To find the strain along [001] under uniaxial stress at which the volume per atom of BeS (zinc blende) is 13.86 Å³, within 0.01 Å³, I ran a series of calculations with LDA in Quantum ESPRESSO 7.5. The settings open to us are -1.5, -0.75, 0, +0.75 and +1.5 %, and no other values can be run.

The first setting was -1.5 %, with a result of 13.69 Å³. The value so far was too low, and since stretching a crystal usually gives it more volume, the next setting had to lie on the side that corrects this. I chose 0 %, which gave 13.77 Å³. A straight line through the last two runs reaches the target at about +1.69 %, and the nearest setting available is +1.5 %, which gave 13.86 Å³. Since this lies within the tolerance, the search was complete after three runs.